At which pressure does the minimum direct gap of PbTe (rock salt) come to 0.625 eV, within 0.010 eV? This is answered by PBE calculations carried out in GPAW 26.7.0. Prior to these calculations, the structures had been relaxed with PBEsol. Runs are restricted to 0, 1.5, 3 and 6 GPa, and no other settings can be used.

The first run, at 1.5 GPa, gives 0.700 eV. Since the result is too high and one run does not show the direction, 0 GPa is tried next. The result is 0.770 eV. From a straight line through the last two results, the target is expected at about 3.1 GPa. The run at 3 GPa, the nearest possible, gives 0.631 eV. The target of 0.625 eV is thus met within the tolerance, and the search is concluded after three runs.